# Exercise: adjusting the strain along [001] under uniaxial stress to set the volume per atom of Ta3NbRu4 (I4/mmm)

The task is to find the strain along [001] under uniaxial stress at which Ta3NbRu4 (I4/mmm) has a volume per atom of 16.35 Å³, within 0.01 Å³. The calculations are carried out with MACE-MPA-0 in MACE. Calculations can only be run at the following settings: 0, +1.2, +2.4 and +3.6 %.

Starting at 0 %, we obtain 16.18 Å³.

The current value is too low, and stretching a crystal usually gives it more volume. This points towards +1.2 %, where the result is 16.26 Å³.

From a straight line through the two most recent points, the target lies near +2.5 %. At +2.4 %, the nearest available setting, the result is 16.35 Å³.

The target of 16.35 Å³ is met within the tolerance, and the search ends here.